The task: find the thickness of a film with (0001) faces at which Ti (hcp) has a density of states near the Fermi level of 2.1 states/eV per atom, give or take 0.1 states/eV per atom. Each trial is a PBE calculation run in VASP. The available settings are limited to 4.6, 9.3, 13.9 and 18.6 Å.

At 13.9 Å, the first calculation gives 1.5 states/eV per atom. We are below the target and need a second point to find the direction. At 18.6 Å, the result is 1.4 states/eV per atom. The direction was wrong, so the next setting is 4.6 Å, on the other side. The result is 2.1 states/eV per atom. We are within the tolerance now, and the search stops.